A sequence of runs with PBEsol in the unnamed code is carried out to identify the pressure at which the volume per atom of TaVO5 (Pm) equals 11.926 Å³ within 0.030 Å³. The settings considered here are restricted to 0, 1.5, 3 and 4.5 GPa.

Starting at 1.5 GPa, the calculation gives 12.106 Å³. It is known that pressure lowers the volume per atom. With the current value too high, the calculation was therefore repeated at 4.5 GPa, which yielded 11.745 Å³.

From a straight line through the two most recent results, the target is expected at about 3.0 GPa. The run is made at 3 GPa, the nearest available setting, and gives 11.917 Å³. The result is therefore sufficiently close to the target of 11.926 Å³, and no further runs were needed.